The aim is to find a crystal among 13 films with (110) faces whose electron affinity is 5.218 eV, accurate to 0.090 eV. Candidates are run one at a time with WC in Quantum ESPRESSO 7.5. The geometries used here come from an earlier relaxation with PBE.

The band gap of each candidate is already known from earlier calculations and is listed below.

```
candidate       crystal structure                    film  band gap (eV)
LiGaS2(110)                 I-42d                  10.0 Å          2.644
GaN(110)              zinc blende                  11.3 Å          1.363
LiAgSi4N6(110)                  –  9 Å, Ag at the surface          1.885
SiGe(110)             zinc blende         6.0 Å, H-capped          1.475
Y2Si2SO6(110)                   –  11 Å, S at the surface          4.119
BP(110)               zinc blende                   8.0 Å          0.488
TiO2(110)                I4_1/amd                   4.0 Å          1.849
LiCuSi4N6(110)                  –  9 Å, Cu at the surface          2.570
InP(110)              zinc blende                  12.6 Å          0.916
Y2Si2O7(110)                    –  11 Å, O at the surface          4.223
InN(110)              zinc blende                   3.6 Å          1.138
AlP(110)              zinc blende                   7.8 Å          1.365
NaLiSi4N6(110)                  –  9 Å, Na at the surface          3.108
```

Earlier results for films with (110) faces show that those with a larger band gap mostly have a smaller electron affinity, which guides the choice.

1. The search begins with Y2Si2SO6(110), giving 2.503 eV.
2. The result is too low. Choosing a smaller band gap, we take GaN(110), whose band gap is 1.363 eV, and get 4.422 eV.
3. Too low, then, so we look for a smaller band gap and pick InP(110) (0.916 eV). The result is 4.255 eV.
4. The result for InP(110) has moved away from the target, against the rule of thumb, so the band gap is clearly not all that counts. The search continues. Since the value is too low, a crystal with a smaller band gap comes next. That is BP(110), at 0.488 eV, and it yields 5.183 eV.

This crystal is the one sought, which ends the search after four runs.